Calculations with r2SCAN in the unnamed plane-wave code were run one candidate at a time to find which of 14 films that contain lead had a work function of 4.664 eV, within 0.040 eV.

Before the search began, we collected the mean nearest-neighbour distance of each candidate from earlier calculations, as shown in the table.

| candidate | crystal structure | film | mean nearest-neighbour distance (Å) |
|---|---|---|---|
| Au2PbP2(110) | Cmcm | 12.7 Å | 2.4040 |
| YPb3(111) | Cu3Au type | 17.0 Å | 3.2808 |
| AuPdSnPb(11-20) | – | 8 Å, Pb at the surface | 2.7343 |
| Si3Sn2Pb3(11-20) | P3m1 | 6.6 Å | 2.6674 |
| NaPb3(111) | Cu3Au type | 8.4 Å | 3.3727 |
| Ti5Pb2Sb8(101) | – | 11 Å, Pb at the surface | 2.7892 |
| YScPb(100) | I4/mmm | 6.7 Å | 3.1277 |
| Hf5Sn6Pb4(0001) | – | 13 Å, Pb at the surface | 2.9453 |
| Hf2Ge3Pb(100) | – | 8 Å, Pb at the surface | 2.7424 |
| Si9Pb(11-20) | R3m | 7.9 Å | 2.3576 |
| Si3Ge6SnPb2(10-10) | P31m | 12.4 Å | 2.4933 |
| SnPb2Se3(100) | Immm | 10.7 Å | 2.9047 |
| Pb5S2O8(010) | – | 15 Å, S at the surface | 2.1765 |
| Ti4Si2GePb(010) | – | 7 Å, Pb at the surface | 2.6375 |

For films that contain lead, earlier results had shown that the mean nearest-neighbour distance and the work function mostly moved in opposite directions, with a larger mean nearest-neighbour distance giving a smaller work function. We relied on this when choosing.

The first candidate was Pb5S2O8(010), whose work function came out at 6.301 eV. Since the value was too high, the next candidate had a larger mean nearest-neighbour distance. This was Hf5Sn6Pb4(0001), with a mean nearest-neighbour distance of 2.9453 Å, and it gave 3.969 eV. A linear estimate from the last two results placed the target near a mean nearest-neighbour distance of 2.7162 Å. The closest remaining candidate was AuPdSnPb(11-20) (2.7343 Å), which gave 4.136 eV. The value fell short of the target, so the search turned to a crystal with a smaller mean nearest-neighbour distance, Si3Ge6SnPb2(10-10) at 2.4933 Å. The result was 4.166 eV. The result was below the target, and we moved to a smaller mean nearest-neighbour distance with Si9Pb(11-20) (2.3576 Å), which gave 4.692 eV. This was the crystal in question, found after five runs.